Which of 14 crystals of space group Fm-3m has a transverse speed of sound of 2.73 km/s, within 0.09 km/s? To find out, I calculated the transverse speed of sound for one candidate at a time. I used PET-OMat-S in UPET. For each candidate, the mean nearest-neighbour distance is already known from earlier work. The table shows these values.

```
candidate,mean nearest-neighbour distance (Å)
InCu6Sn,2.731
Cs2AgSbBr6,3.070
RbLaV2O6,2.125
MnFeCo6,2.498
Ta3Nb,2.874
In2Co6CN,2.077
Cs2CuPbBr6,2.920
Ba2TaAlO6,2.171
CoPt7,2.778
LiPt7,2.775
K2CuPbBr6,2.887
Rb2CuPbBr6,2.899
Ba2LaNbO6,2.276
Zn2Ni6C,2.034
```

Earlier results for crystals of space group Fm-3m show a trend. Those with a larger mean nearest-neighbour distance mostly have a lower transverse speed of sound. We use this to guide the choice.

For the first run, I chose InCu6Sn. Its calculated transverse speed of sound is 1.88 km/s.

This is too low. The next choice is Ba2LaNbO6, which has a smaller mean nearest-neighbour distance of 2.276 Å. Its result is 2.72 km/s.

The target of 2.73 km/s is met within the tolerance. The search over crystals took two runs.